We want the share of Ti replaced by Ge at which TiO2 (P6_3/mmc) has a volume per atom of 23.52 Å³, within 0.20 Å³. The calculations for this are done with PBEsol in VASP. We can only run the calculations at the following settings: 0, 25, 50, 75 and 100 %. Values in between are not available.

Our first run is at 0 %. It gives 24.20 Å³. Here is what we know so far: the first run used the end of the range, and its value is too high. The remaining settings all lie on one side of it. Trying 25 % next, we get 23.40 Å³. That is close enough to the target of 23.52 Å³, so the search stops here after two runs. An interpolation between the runs puts the exact value of 23.52 Å³ at about 21.2 %.